The task: among 9 point defects in crystals that contain silicon, find one whose substitution energy is 0.837 eV, within 0.030 eV. We run MACE-MPA-0 in MACE 0.3.16 for one crystal at a time. Here is the change in volume per atom of each candidate, as found in earlier calculations.

| candidate | crystal structure | defect | change in volume (%) |
|---|---|---|---|
| Si11Ge | P3m1 | N-doped, cell of 48 atoms | −2.65 |
| SiGe4 | I-4m2 | Bi-doped, cell of 30 atoms | 2.54 |
| Si3Ge5 | P3m1 | Sb-doped, cell of 32 atoms | 1.45 |
| TiNbSiGe | Cm | Ta-doped, cell of 32 atoms | 0.23 |
| W2Mo3Si3 | Ibam | Al-doped, cell of 32 atoms | 0.48 |
| CoSi | P2_13 | Pd-doped, cell of 32 atoms | 1.78 |
| Al2SiO5 | Pnnm | Zn-doped, cell of 32 atoms | 2.42 |
| Si9Sn | R3m | As-doped, cell of 40 atoms | −1.48 |
| BaSi2 | P6/mmm | Ca-doped, cell of 36 atoms | −1.33 |

Earlier results for point defects in crystals that contain silicon link the two properties: a larger change in volume per atom mostly comes with a higher substitution energy. This holds for point defects in crystals that contain silicon, and we use it to guide the choice. First up is Al-doped W2Mo3Si3, with a substitution energy of 0.516 eV. We are below the target. So we look for a larger change in volume per atom. Sb-doped Si3Ge5, at 1.45 %, gives 0.506 eV. Sb-doped Si3Ge5 moved us away from the target. The change in volume per atom alone does not decide the result. The search continues. We are below the target. So we look for a larger change in volume per atom. Pd-doped CoSi, at 1.78 %, gives 0.843 eV. This is the crystal we were looking for.